Calculations with PBE0@PBE, performed in GPAW 26.7.0, are used to determine the biaxial strain in the (001) plane at which the minimum direct gap of ZrHf3O8 (P1) equals 7.02 eV to within 0.01 eV. Prior to these calculations, all structures were relaxed with PBEsol. Calculations are available only at the following settings: 0, +0.5, +1 and +1.5 %.

Starting at 0 %, one obtains 7.13 eV. The initial calculation was made at an extreme setting and produced a value above the target. This leaves only settings on one side, and the search proceeds to +1 %, for which the result is 7.07 eV.

A linear estimate from the last two runs places the target near +1.83 %. The closest setting available is +1.5 %, which yields 7.01 eV. This agrees with the target of 7.02 eV within the tolerance, and the search ends after three runs.